### Determining the number of layers needed for a given minimum direct gap of CdI2 (CdI2 type)

This section shows how the number of layers needed for a minimum direct gap of 2.843 eV in CdI2 (CdI2 type) can be found by calculation. We accept a deviation of 0.006 eV and use MS2 in GPAW 26.7.0. Before these calculations were made, the structures were relaxed with PBE+D3(BJ). The calculations can be carried out only at the following settings: 1, 2, 3 and 4 layers.

The first run, at 1 layer, gives 3.005 eV. Since the first run sat at the edge of the available settings and its value was too high, the remaining settings all lie on one side. Of these, 2 layers is tried next and gives 2.882 eV. Since the last step brought us closer without reaching the target, we continue in the same direction to 4 layers. The result is 2.829 eV. The target lies between the results at 2 layers and 4 layers, so we next try 3 layers, which lies between them. It gives 2.845 eV. With this result the target is met within the tolerance. In total the search required four runs.